Among 15 crystals that contain germanium, a crystal with a density of states near the Fermi level of 0.19 states/eV per atom is sought, within a tolerance of 0.03 states/eV per atom. Each candidate is calculated in turn, with PW91 in GPAW 26.7.0.

From previous calculations, the following values of the volume per atom are known for the candidates.

| candidate | volume per atom (Å³) |
|---|---|
| Ge3C (P3m1) | 19.4 |
| Pt2Ge (P6_3/mmc) | 16.0 |
| Ge3Sn (P3m1) | 26.8 |
| Pd2Ge (P6_3/mmc) | 15.4 |
| GeSn (NiAs type) | 25.0 |
| TiGe (P6_3/mmc) | 21.6 |
| SiGe (I-4m2) | 17.4 |
| TiTaGe2 (Pmm2) | 16.7 |
| Ni2SiGe (Pmm2) | 12.6 |
| TaGe (P6_3/mmc) | 22.2 |
| GeSn (wurtzite) | 29.8 |
| Ni2RuGe (Heusler) | 12.6 |
| LiTlGe (P6_3mc) | 22.9 |
| TaVGe2 (Pmm2) | 15.9 |
| AlNi2Ge (Heusler) | 12.4 |

Previous results for crystals that contain germanium point to an opposing tendency, namely that a larger volume per atom mostly accompanies a lower density of states near the Fermi level. This informs the choice.

For Ni2SiGe, the first candidate, the calculation gave 0.32 states/eV per atom. As the value is too high, the search moved to a larger volume per atom, choosing Pd2Ge (15.4 Å³). The calculation gave 0.56 states/eV per atom. For Pd2Ge, the result moved in the wrong direction. This shows that the volume per atom is not all that matters. The search continues with the remaining candidates. As the value is too high, the search moved to a larger volume per atom, choosing TiGe (21.6 Å³). The calculation gave 0.29 states/eV per atom. A linear estimate from the last two results placed the target at a volume per atom of about 23.9 Å³. The nearest candidate left was LiTlGe (22.9 Å³), which gave 0.20 states/eV per atom. The result matches the target of 0.19 states/eV per atom, so this is the crystal that was looked for. The search took four runs.